Among 11 crystals that contain carbon, which one reaches a density of 4.32 g/cm³ within 0.40 g/cm³? The density is calculated for a single candidate at a time, using r2SCAN in VASP.

Each candidate comes with a known mean atomic mass, as listed below.

| candidate | mean atomic mass (u) |
|---|---|
| Zr4HfC2N3 (I4/mmm) | 61 |
| Ca2AuC (Cmcm) | 72 |
| TiTaNbC3 (I4mm) | 60 |
| ZrHf2CN2 (P3m1) | 81 |
| ZrHf2AsC (R3m) | 107 |
| GeSiC2 (Pmm2) | 31 |
| Ti2WMoC4 (C2/m) | 53 |
| Ti2CO2 (I-4m2) | 28 |
| Hf3CN2 (C2/m) | 96 |
| Zr3CN2 (P-6m2) | 52 |
| Ta5NbC3 (P31m) | 115 |

Earlier results for crystals that contain carbon show that those with a higher mean atomic mass mostly have a higher density, and we use this to guide the choice.

Hf3CN2 goes first, with a density of 13.48 g/cm³.

Too high, so we move to a lower mean atomic mass and try Ti2CO2 (28 u). Its result is 3.62 g/cm³.

Going by a linear estimate through the last two results, the target lies at a mean atomic mass near 33 u. Among the remaining crystals, GeSiC2 is closest with 31 u, and it gives 4.45 g/cm³.

The value agrees with the target within the tolerance, and the search is complete after three runs.